Of 14 indium-doped crystals, the one whose substitution energy equals 5.669 eV to within 0.200 eV is to be identified. Calculations are done singly, with PBE using Quantum ESPRESSO.

For each candidate, the distance to the site's neighbours is available from earlier work and is summarised here.

```json
[
  {"candidate": "TiN", "crystal structure": "rock salt", "defect": "In-doped, cell of 32 atoms", "mean distance to neighbours (Å)": 2.212},
  {"candidate": "Si13Ge3", "crystal structure": "Cm", "defect": "In-doped, cell of 32 atoms", "mean distance to neighbours (Å)": 2.554},
  {"candidate": "AlRu2Mo", "crystal structure": "Heusler", "defect": "In-doped, cell of 32 atoms", "mean distance to neighbours (Å)": 2.726},
  {"candidate": "KLaTi2O6", "crystal structure": "Amm2", "defect": "In-doped, cell of 30 atoms", "mean distance to neighbours (Å)": 2.151},
  {"candidate": "MgCd2S3", "crystal structure": "P6_3mc", "defect": "In-doped, cell of 36 atoms", "mean distance to neighbours (Å)": 2.651},
  {"candidate": "SiGeSn2", "crystal structure": "R3m", "defect": "In-doped, cell of 28 atoms", "mean distance to neighbours (Å)": 2.727},
  {"candidate": "MgZn4CdO6", "crystal structure": "P3m1", "defect": "In-doped, cell of 36 atoms", "mean distance to neighbours (Å)": 2.108},
  {"candidate": "Si3N4", "crystal structure": "P6_3/m", "defect": "In-doped, cell of 28 atoms", "mean distance to neighbours (Å)": 2.032},
  {"candidate": "SnO2", "crystal structure": "P4_2/mnm", "defect": "In-doped, cell of 24 atoms", "mean distance to neighbours (Å)": 2.165},
  {"candidate": "La2SnPbO6", "crystal structure": "R-3", "defect": "In-doped, cell of 40 atoms", "mean distance to neighbours (Å)": 2.461},
  {"candidate": "LiPt2Sn", "crystal structure": "P6_3/mmc", "defect": "In-doped, cell of 32 atoms", "mean distance to neighbours (Å)": 3.129},
  {"candidate": "Al2CdTe4", "crystal structure": "I-4", "defect": "In-doped, cell of 35 atoms", "mean distance to neighbours (Å)": 2.983},
  {"candidate": "TaSiC2", "crystal structure": "P3m1", "defect": "In-doped, +1.5% biaxial strain in the (0001) plane, cell of 32 atoms", "mean distance to neighbours (Å)": 2.211},
  {"candidate": "Sc3TiN4", "crystal structure": "Pm-3m", "defect": "In-doped, cell of 32 atoms", "mean distance to neighbours (Å)": 2.341}
]
```

The choice is guided by a trend seen in earlier results for indium-doped crystals: where the distance to the site's neighbours is larger, the substitution energy is mostly lower. First, In-doped La2SnPbO6 was calculated, giving 0.616 eV. Too low. Following the rule of thumb, In-doped Si3N4 was chosen next for its smaller distance to the site's neighbours of 2.032 Å, and it gave 5.754 eV. This identifies the crystal in question, and no further candidates were examined.